# Target formation energy: a search through crystals that contain tantalum

Of 13 crystals that contain tantalum, one was sought with a formation energy of −0.426 eV/atom, within 0.100 eV/atom. The formation energy was calculated candidate by candidate, using r2SCAN in the unnamed code. Earlier calculations had given the mean nearest-neighbour distance for every candidate. These values are listed below.

\begin{tabular}{lrr}
\hline
candidate & structure & mean nearest-neighbour distance (Å) \\
\hline
KTaBi2O6 & P4mm & 2.16 \\
TiTaRu2 & P-6m2 & 2.63 \\
Ti2TaSi6 & C222 & 2.56 \\
Ta3Rh & Pm-3n & 2.64 \\
Ba2TiTaO6 & P4/mmm & 2.17 \\
TaCu3Se4 & P-43m & 2.45 \\
Ti3Ta3Si2C4 & P3m1 & 2.24 \\
LiZrTa & P6\_3/mmc & 2.75 \\
NaCa2Ta3O10 & P4/mmm & 2.06 \\
TaWCN & P-6m2 & 2.19 \\
Zr2TiTaN4 & P4/mmm & 2.23 \\
TiTa2CrO8 & Imm2 & 1.97 \\
TaNbC & P-3m1 & 2.19 \\
\hline
\end{tabular}

Earlier results for crystals that contain tantalum showed that those with a larger mean nearest-neighbour distance mostly had a higher formation energy. This guided the choice of candidates.

A first calculation on TaWCN gave a formation energy of −0.623 eV/atom. Below target, so the search went to Zr2TiTaN4, whose mean nearest-neighbour distance of 2.23 Å is larger. Result: −1.668 eV/atom. Zr2TiTaN4 went the wrong way, against the rule of thumb. The mean nearest-neighbour distance evidently did not decide the result alone. Continued. Since the value was too low, the next candidate needed a larger mean nearest-neighbour distance. TaCu3Se4, at 2.45 Å, was run and gave −0.599 eV/atom. A linear estimate gave a mean nearest-neighbour distance of about 2.49 Å for the target. Among the remaining crystals, Ti2TaSi6 (2.56 Å) came nearest. It gave −0.514 eV/atom. Its result lay within the tolerance, so this was the crystal looked for. The search ended after four runs.